We look for the biaxial strain in the (001) plane at which Al3Co2CuRu2 (P2/m) has a density of 7.62 g/cm³, within 0.02 g/cm³, using SevenNet-0 in SevenNet 0.13.0. Runs are possible only at the following settings: -1.5, 0, +1.5 and +3 %.

At 0 %, the first result is 7.56 g/cm³. The current result is too low. We know that stretching a crystal usually lowers its density, so we move to -1.5 %, and the value there is 7.65 g/cm³. No setting meets the target of 7.62 g/cm³. The neighbouring settings -1.5 % and 0 % give results on either side of it, but neither falls within the tolerance. The closer one is -1.5 %, with 7.65 g/cm³. A straight line between the two results reaches the target at about -1.0 %.